For ScAlN2 (P-4m2), the goal is a minimum direct gap of 2.839 eV, with a tolerance of 0.008 eV. The setting to vary is the biaxial strain in the (001) plane, and each run is a PBEsol calculation in Quantum ESPRESSO 7.5. The available runs cover -1, 0, +1 and +2 % and nothing in between.

A first run at 0 % returns 2.860 eV. The result lies above the target, and one run cannot tell whether to raise or lower the setting. A second run at +2 % probes this and gives 2.787 eV. Drawing a straight line through the last two points puts the target near +0.6 %. The closest setting we can use is +1 %, and it yields 2.820 eV. No setting reaches the target of 2.839 eV. It lies between the results for the neighbouring settings 0 % and +1 %, but neither is within the tolerance. The closer of the two is +1 %, with 2.820 eV, and a straight line between the two results meets the target at about +0.5 %.